Using PW91 in SIESTA, I calculate the ionisation energy of 11 films that contain gallium one at a time until one reaches 4.883 eV within 0.060 eV. For the structures, I used the result of a relaxation with PBEsol done before these runs. The band gap of each candidate is known from earlier calculations and is listed below.

```
candidate,crystal structure,film,band gap (eV)
AlGa2AsP2(11-20),P3m1,3.9 Å,1.90
Al5Ga2N7(110),–,"11 Å, Ga at the surface",2.49
AlGaS3(010),C2/m,7.2 Å,1.09
Ga3SbAs2(100),C2,6.2 Å,0.27
Al2GaIn2As5(010),Cm,6.2 Å,0.41
Y2ScGaN4(010),Cm,8.1 Å,0.63
GaInN2(010),Pmc2_1,17.5 Å,0.58
VGaC2(11-20),P6_3mc,5.0 Å,0.35
Ga2O3(100),C2/m,6.0 Å,2.21
Ga2In2As3P(010),Cm,10.3 Å,0.90
Al2GaAs3(100),Imm2,4.0 Å,1.86
```

I choose the next candidate using a trend seen earlier for films that contain gallium: where the band gap is larger, the ionisation energy is mostly higher as well.

I start with Y2ScGaN4(010), which gives 3.128 eV. Below the target. A crystal with a larger band gap comes next, Ga2O3(100) with 2.21 eV, giving 7.077 eV. A straight line through the last two results puts the target at a band gap of about 1.33 eV. Of the candidates left, AlGaS3(010) comes nearest, with 1.09 eV, and it gives 5.211 eV. Drawing a straight line through the last two points, I expect the target near a band gap of 0.89 eV. I take Ga2In2As3P(010), at 0.90 eV the nearest one left, and get 4.922 eV. With this crystal the search is complete after four runs.